The question is which of 12 crystals that contain iron reaches a bulk modulus of 97.87 GPa, give or take 4.00 GPa. Each candidate gets its own PET-OMat-S calculation in UPET.

From earlier calculations we already know the volume per atom for every candidate. The table lists them.

| candidate | structure | volume per atom (Å³) |
|---|---|---|
| Mn2FeNi12Pd | Pmmm | 11.4 |
| Ga4FeAgSe8 | C2 | 25.3 |
| Zr2FeNi3 | R-3m | 14.1 |
| Fe3CoAg4Pt4 | Pmm2 | 15.2 |
| FeNiSn2 | P6/mmm | 17.8 |
| Mn2Fe2Ni7Pt5 | P2 | 12.9 |
| Hf2Fe8WMo | P3m1 | 13.0 |
| MnFe2Pt3 | P4/mmm | 14.3 |
| La2AlFeO6 | Fm-3m | 11.2 |
| Fe5CoB6 | Amm2 | 7.9 |
| Ca3FeCu2O6 | P4/mmm | 12.3 |
| Fe3Pd | P-3m1 | 12.0 |

In crystals that contain iron, the trend from earlier results is that the bulk modulus is mostly lower where the volume per atom is larger. We'll let that guide the choice. The first candidate is Mn2Fe2Ni7Pt5, which gives 164.97 GPa. The value being too high, the search turns to FeNiSn2, which has a larger volume per atom (17.8 Å³). Its calculated value is 97.48 GPa. This one meets the target of 97.87 GPa within the tolerance, which makes it the crystal we were after.